At which uniaxial strain along z does the band gap of ZnF2 (rutile) reach 3.40 eV? A deviation of 0.01 eV is allowed. The runs use PBEsol in the unnamed code. The settings at which a calculation may be performed are restricted to 0, +0.6, +1.2, +1.8, +2.4 and +3 %.

Start at 0 %. The result is 3.45 eV. The first value was too high. It came from a setting at the end of the range. Every other setting lies on the same side. We try +1.2 % and get 3.42 eV. The last two runs give a straight line. That line hits the target at roughly +2.00 %. So the next run is at +1.8 %. It yields 3.40 eV. The value is close enough to the target. No further runs are needed.